This search looks for the strain along [100] under uniaxial stress that brings the minimum direct gap of Ga2Te5 (I4/m) to 1.83 eV, within 0.01 eV, using GLLB-SC in GPAW 26.7.0. Structures were relaxed beforehand with HSE06. Runs are possible only at 0, +0.75, +1.5 and +2.25 %.

At +0.75 % the result is 1.80 eV. The value is below the target. A single run says nothing about direction, so 0 % is tried as well and gives 1.77 eV.

A linear estimate from the last two runs points to about +1.50 %. The closest available setting, +1.5 %, gives 1.83 eV. The search ends with this run, as the result lies within the tolerance.